Search over biaxial strain in the (001) plane for a target volume per atom in Ba2NbFeO6 (P4/mmm)

This report covers a search for the biaxial strain in the (001) plane that gives Ba2NbFeO6 (P4/mmm) a volume per atom of 13.485 Å³ within 0.040 Å³, based on PBEsol calculations in VASP 6.6.1. Runs can only be made at the following settings: -3, -1.5, 0, +1.5 and +3 %.

At -1.5 %, the first calculation yields 12.988 Å³.
Status: the value is too low. It is known that stretching a crystal usually gives it more volume. Setting 0 % lies on the side this indicates, and its result is 13.171 Å³.
A straight line through the last two runs reaches the target at about +2.6 %. The nearest available setting, +3 %, gives 13.550 Å³.
The target is between the runs at 0 % and +3 %, so +1.5 % follows and returns 13.372 Å³.
The target of 13.485 Å³ lies between the results for +1.5 % and +3 %, which are neighbouring settings, but neither result falls within tolerance. The closest is +3 %, at 13.550 Å³. Linear interpolation between the two reaches the target at about +2.5 %. The search ends without a matching setting.